**Finding the share of Ge replaced by Si at which BaGeO3 (P2_12_12_1) attains a chosen volume per atom**

Using PBEsol in CP2K, I searched for the share of Ge replaced by Si at which the calculated volume per atom of BaGeO3 (P2_12_12_1) equals 16.85 Å³ to within 0.05 Å³. Calculations can be carried out only at the following settings: 0, 25, 50, 75 and 100 %.

My first run used 100 % and gave a value of 16.25 Å³.

My first run, at an end of the range of settings, fell short of the target. With every remaining setting on one side of it, I continued with 50 % and obtained 16.82 Å³. This is close enough to 16.85 Å³ to fall within the tolerance, so no further runs were needed.